The aim was to find which of 13 films that contain oxygen has an ionisation energy of 5.76 eV, within 0.06 eV. Candidates were calculated one after another using PBE in the unnamed plane-wave code. Previous calculations give the mean nearest-neighbour distance of all candidates. They are summarised in the table that follows.

```
candidate	crystal structure	film	mean nearest-neighbour distance (Å)
Na3BiO4(100)	I-42m	13.1 Å	2.1156
SiGeO4(010)	P2_1/c	10.9 Å	1.7797
PbSbClO2(100)	Cmcm	8.5 Å	2.3305
AlGaO3(11-20)	R-3	4.9 Å	1.8452
ScAl2InO6(001)	P2_1/c	10.3 Å	1.8587
MgZnO2(11-20)	P3m1	9.9 Å	1.9462
KSbO3(11-20)	R-3	8.2 Å	2.1081
MgTiO3(11-20)	R-3	10.2 Å	1.8936
Li2TaSbO6(11-20)	R-3	7.8 Å	1.9249
BaSb2O6(11-20)	P-31m	8.1 Å	2.0376
TiWO5(100)	Pmn2_1	7.6 Å	1.7789
SiGeN2O(001)	P2_1	9.7 Å	1.7092
TaNO(010)	P2_1/c	10.1 Å	1.9907
```

Among films that contain oxygen, a larger mean nearest-neighbour distance mostly goes with a lower ionisation energy, according to earlier results. We use this to guide the search. The first calculation, for MgTiO3(11-20), gave 6.82 eV. The last result exceeded the target. We therefore moved to a larger mean nearest-neighbour distance and calculated BaSb2O6(11-20) (2.0376 Å), obtaining 6.91 eV. The result for BaSb2O6(11-20) moved away from the target, against the rule of thumb. So the mean nearest-neighbour distance is not all that counts. Since the value was above the target, we chose a crystal with a larger mean nearest-neighbour distance. The choice was Na3BiO4(100), at 2.1156 Å, which gave 5.85 eV. To lower the result, the next candidate needed a larger mean nearest-neighbour distance. PbSbClO2(100), with 2.3305 Å, gave 5.77 eV. It is therefore the crystal that was looked for. The search required four runs.